**AlBAs2 (R3m): solving for the biaxial strain in the (0001) plane that yields a given mean nearest-neighbour distance**

We want to find the biaxial strain in the (0001) plane at which AlBAs2 (R3m) has a mean nearest-neighbour distance of 2.171 Å, give or take 0.002 Å. The runs use PBEsol in GPAW 26.7.0. Calculations are possible at -2, -1, 0, +1 and +2 %, and at no other settings.

We start at -2 % and get 2.164 Å. So far the value is too low, and stretching a crystal usually moves its atoms apart. That points to 0 % as the next setting, and it gives 2.179 Å. Going by a straight line through the two latest results, the target should be at roughly -1.1 %. So we take -1 %, the nearest available, and obtain 2.172 Å. Since the value is within the tolerance, the workflow stops at this point.